## Screening crystals that contain scandium by formation energy

The task is to find, among 11 crystals that contain scandium, one with a formation energy of -1.7791 eV/atom within 0.0500 eV/atom. Each candidate is calculated in turn with r2SCAN in VASP. The mean nearest-neighbour distance of each candidate is known from earlier calculations:

\begin{tabular}{lr}
\hline
candidate & mean nearest-neighbour distance (Å) \\
\hline
Sc2ZnGa (P4/mmm) & 2.8875 \\
Sc3Al3Ga2P8 (Cmm2) & 2.4126 \\
K3ScCl4F2 (I4/mmm) & 2.4541 \\
Sc3Ge2BiTe8 (Pm) & 2.8507 \\
Sc2AgAsSe2 (I-4m2) & 2.6019 \\
Sc2InP3 (P-6m2) & 2.6899 \\
Sc4InBAs6 (P3m1) & 2.5183 \\
ScZr3 (Cu3Au type) & 3.2136 \\
LiScPb2O6 (P-31m) & 2.0871 \\
La3ScN (Pm-3m) & 2.8041 \\
ScMn3S4 (Pm-3m) & 2.6006 \\
\hline
\end{tabular}

Earlier results for crystals that contain scandium show that those with a larger mean nearest-neighbour distance mostly have a higher formation energy. This guides the choice of the next candidate.

1. First comes Sc3Al3Ga2P8. Its formation energy is -0.7829 eV/atom.
2. Too high. Next is LiScPb2O6, chosen for its smaller mean nearest-neighbour distance of 2.0871 Å, and it gives -1.8012 eV/atom.

The search therefore ends here, after two runs, with the crystal that reaches -1.7791 eV/atom.